Which biaxial strain in its plane gives InS (single layer) the maximum zone-centre phonon frequency without LO shift I want

This page records a search for the biaxial strain in its plane that brings the maximum zone-centre phonon frequency without LO shift of InS (single layer) to 287.4 cm⁻¹ (tolerance 1.0 cm⁻¹), using PBEsol in GPAW 26.7.0. I have -1.5, -0.75, 0, +0.75 and +1.5 % to choose from when setting up runs, and nothing in between.

Starting at -1.5 %, I get 302.1 cm⁻¹.
The next run uses -0.75 % and gives 297.2 cm⁻¹. I chose it because the first run, made at the extreme setting, gave a result that was too high, so only settings on one side were left.
From a linear estimate over the last two runs, the target should be near +0.75 %. The nearest setting I can use is +0.75 %: 287.6 cm⁻¹.
This lies within the tolerance, which ends the search after three runs.